This record asks which of 10 crystals that contain bismuth has a mean nearest-neighbour distance of 2.969 Å, to within 0.010 Å. The mean nearest-neighbour distance is calculated for one candidate at a time with PET-MAD-S 1.6+D3(BJ) in UPET.

Known values of mean atomic mass for all candidates:

| candidate | structure | mean atomic mass (u) |
|---|---|---|
| BiI | C2/m | 168 |
| Ca2Mg4Bi3Sb | Cm | 93 |
| BiAsTeSe2 | R3m | 114 |
| Ca2Mg4Bi3P | Cm | 84 |
| Bi4Te5Se | R3m | 155 |
| ScBi2SbTe6 | Cm | 135 |
| K4Ag2BiAs | Amm2 | 82 |
| NaBiSe2 | P3m1 | 97 |
| Ca2Mg4Bi3As | Cm | 88 |
| LiWBiO6 | Imma | 55 |

Earlier results for crystals that contain bismuth show that those with a higher mean atomic mass mostly have a larger mean nearest-neighbour distance, and this guided the choice of candidates.

First candidate: Ca2Mg4Bi3Sb, 2.953 Å. As the result falls short of the target, the next candidate has a higher mean atomic mass. NaBiSe2 (97 u) yields 2.736 Å. The rule of thumb fails for NaBiSe2: its result is further from the target than before. Mean atomic mass therefore cannot be the only factor, and the search continues. With the result too low, the next choice is ScBi2SbTe6, which has a higher mean atomic mass (135 u). The calculation gives 2.969 Å. This crystal meets the target within the tolerance, and the search finished after three runs.